The lattice parameter a of HfTeSe (single layer) is to be brought to 3.7363 Å, within 0.0030 Å, by choice of the share of Se replaced by S. Runs at several settings are calculated with PET-OMAD-S in UPET 0.3.1. Runs can be performed at the following settings only: 0, 25, 50, 75 and 100 %.

The first run is made at 25 %, and 3.7652 Å is obtained.

This lies above the target. To see which way to go, a second run is made at 50 %, which gives 3.7506 Å.

A straight line through the last two runs reaches the target at about 74 %. The nearest available setting, 75 %, gives 3.7366 Å.

The result lies close enough to the target, and no further runs are needed. In total, three runs were made.

For reference, all runs are collected below in the order in which they were made.

```
share replaced (%)   a (Å)
25                  3.7652
50                  3.7506
75                  3.7366
```